The aim is to find the biaxial strain in the (100) plane at which NaLiAl2O4 (Pc) has a volume per atom of 12.04 Å³, to within 0.03 Å³. Calculations were carried out with MACE-MPA-0 in MACE. Results can be obtained at -2, -1, 0, +1 and +2 %, but not at intermediate or further settings.

Starting at 0 %, the calculation returns 11.86 Å³. So far the value is too low. It is known that stretching a crystal usually gives it more volume. The search therefore continues with +1 %, and the result is 12.03 Å³. The value 12.03 Å³ obtained at +1 % satisfies the target, so no further runs are required.